The question is which biaxial strain in the (11-20) plane brings the band gap of SiSbAsO7 (P6_3) to 2.06 eV, within 0.01 eV. Calculations with PBE in CP2K 2026.2 answer it. The available settings are 0, +0.8, +1.6 and +2.4 %. No others can be run.

The first run, at +1.6 %, gives 1.98 eV.

The result lies below the target. With one point, the trend is unknown. The next run, at +0.8 %, gives 2.07 eV. This is within the tolerance. The search ends.